The search covers 15 crystals of space group P-1, with a target band gap of 3.475 eV and a tolerance of 0.200 eV. The band gap of one candidate at a time is calculated with PBEsol in GPAW.

The formation energy of each candidate is known from earlier calculations and is listed below.

```
candidate,formation energy (eV/atom)
Sb4S5O5,-0.4286
FeRh2Se4,-0.3491
AgGeF6,-1.8996
KTlAs2F12,-2.2637
TiGeSn2O8,-2.0610
TiTaNbVSe8,-0.7485
Fe2SbAsS2,-0.5344
TiSiSn2O8,-2.2672
Hf4ZnAlGa5Ag,-0.3994
Cs2SiTe4,-0.5927
Hf4ZnAl2Ga4Ag,-0.4099
ZnH2SO5,-1.3894
Pb8Te6SeS,-0.3962
Y2TaNbO8,-3.3077
Pd2PtSnTe4,-0.2672
```

The choice of candidates follows a trend seen in earlier results for crystals of space group P-1, where a higher formation energy mostly goes with a smaller band gap.

1. The search starts with Pb8Te6SeS, which gives 0.471 eV.
2. The result is too low. The next candidate, TiGeSn2O8, has a lower formation energy (-2.0610 eV/atom) and gives 1.819 eV.
3. The value lies below the target, so Y2TaNbO8, whose formation energy is lower at -3.3077 eV/atom, is calculated next. It gives 3.507 eV.

This lies inside the tolerance, which identifies this crystal as the one sought.